For LiGdSO (P4/nmm), the question is what biaxial strain in the (001) plane gives a mean nearest-neighbour distance of 2.356 Å, within 0.001 Å. Runs at different settings were calculated in VASP with PBE. Calculations can only be carried out at the following settings: -1, -0.5, 0, +0.5 and +1 %.

At 0 %, the first calculation gives 2.349 Å. At this stage the value is too low. Since stretching a crystal usually moves its atoms apart, the search moved to +0.5 %, and the calculation there gave 2.352 Å. Following a straight line through the last two points, the target should be reached at about +1.17 %. At +1 %, the closest setting available, the result is 2.356 Å. Since this lies within the tolerance, no further runs are needed.